The question here is at which pressure the maximum zone-centre phonon frequency without LO shift of NiPdSi2 (P4mm) reaches 400.91 cm⁻¹, within 0.70 cm⁻¹. We answer it with PBEsol calculations in VASP. The available settings are limited to 0, 1.5, 3 and 4.5 GPa.

We start at 1.5 GPa and get 395.87 cm⁻¹.

The result falls short of the target, but one point alone gives no direction. A second run at 0 GPa yields 390.83 cm⁻¹.

A linear estimate from the last two runs points to about 3.0 GPa. The nearest setting we can use is 3 GPa, and it gives 400.72 cm⁻¹.

The result falls within the tolerance, so the search is finished after three runs.